Among 12 crystals of three elements, we looked for one with an entropy at 298 K of 30.50 J/(K·mol of atoms), allowing 1.00 J/(K·mol of atoms), and evaluated the candidates one by one with PET-OMAD-S in UPET.

The table gives the known mean atomic mass of every candidate.

| candidate | mean atomic mass (u) |
|---|---|
| GaB3P4 (P-43m) | 28.3 |
| Ni3Pb2S2 (R-3m) | 93.5 |
| Li8TeS3 (Pm-3m) | 23.3 |
| YSc3Ag4 (Im-3m) | 81.9 |
| TaNb3C4 (Pm-3m) | 63.5 |
| HfSiO4 (I4_1/amd) | 45.1 |
| ZrHf2C3 (P-3m1) | 80.7 |
| Al2CuRh (Heusler) | 55.1 |
| LaSnPb2 (P4/mmm) | 168.0 |
| Mg3CdAg4 (Im-3m) | 77.1 |
| Al3InAs4 (R3m) | 61.9 |
| ScGaN2 (P3m1) | 35.7 |

For crystals of three elements, earlier results show a higher entropy at 298 K mostly where the mean atomic mass is higher, so this trend guides the search. The search began with HfSiO4, with a result of 15.37 J/(K·mol of atoms). Since the result is too low, we chose Ni3Pb2S2, whose mean atomic mass is higher at 93.5 u, and obtained 38.78 J/(K·mol of atoms). The last two results, taken on a straight line, call for a mean atomic mass near 76.4 u, and the best match remaining, Mg3CdAg4 with 77.1 u, gives 39.57 J/(K·mol of atoms). With Mg3CdAg4 the value moved the wrong way, so the mean atomic mass is not the only factor at work, and we carried on with the remaining candidates. Since the result is too high, we chose Al3InAs4, whose mean atomic mass is lower at 61.9 u, and obtained 30.91 J/(K·mol of atoms). This is within the tolerance, so the crystal sought has been found after four runs.